The density of AlGaSbAs (Pmm2) should come to 4.83 g/cm³, within 0.01 g/cm³. The question is which biaxial strain in the (001) plane achieves this. Runs with SevenNet-0+D3(BJ) in SevenNet 0.13.0 are used to find out. Only -3, -2, -1 and 0 % can be used. Other settings are not available for runs.

The first run is at 0 %. It gives 4.74 g/cm³. The value so far is too low. It is known that stretching a crystal usually lowers its density. The next setting is therefore -2 %. It gives 4.83 g/cm³. The target is met. The search ends here, after two runs.